## The lattice parameter a of Al2SeS (single layer) as a function of share of Al replaced by Ga

Calculations with CHGNet 0.3.0 in the chgnet package serve to find the share of Al replaced by Ga that brings the lattice parameter a of Al2SeS (single layer) to 3.7314 Å, to within 0.0060 Å. Calculations are available only at 0, 25, 50, 75 and 100 %, so the answer must be chosen from these settings.

Starting at 50 % gives 3.6778 Å. With the value below the target and no slope available from one run, a second run is made at 75 %, giving 3.7000 Å. Moving on in the same direction to 100 % gives 3.7313 Å, since the previous step had not gone far enough. With this result inside the tolerance, the search stops.